Among 11 films that contain aluminium, one with a work function of 4.6 eV, within 0.1 eV, is sought. Candidates are calculated one at a time with PBE in GPAW.

For each candidate the mean nearest-neighbour distance is known from earlier calculations and appears in the following table.

| candidate | crystal structure | film | mean nearest-neighbour distance (Å) |
|---|---|---|---|
| BaAl2In2(100) | – | 9 Å, In at the surface | 2.92 |
| NbAl2Ni(100) | I-4m2 | 5.7 Å | 2.61 |
| Al2In(0001) | – | 8 Å, Al at the surface | 3.08 |
| AlAs(001) | – | 8 Å, Al at the surface | 2.60 |
| Mn2Al5(100) | P4/mbm | 8.8 Å | 2.59 |
| ZrAl3(100) | I4/mmm | 4.0 Å | 2.72 |
| Al2CoNi(100) | P2_1 | 9.2 Å | 2.40 |
| AlFe(110) | CsCl type | 4.1 Å | 2.57 |
| YAlGe(100) | Cmcm | 4.1 Å | 2.73 |
| AlGeAsSe(110) | P4/mmm | 16.4 Å | 2.62 |
| Al3Ni(111) | Cu3Au type | 6.7 Å | 2.64 |

Among films that contain aluminium, a larger mean nearest-neighbour distance has mostly come with a smaller work function in earlier results, which guides the selection. The search starts with Mn2Al5(100), which gives 4.1 eV. The result is too low, which points to a smaller mean nearest-neighbour distance. The next candidate is therefore Al2CoNi(100), with a mean nearest-neighbour distance of 2.40 Å, and it gives 4.5 eV. The result meets the target of 4.6 eV within the tolerance, so this is the crystal sought.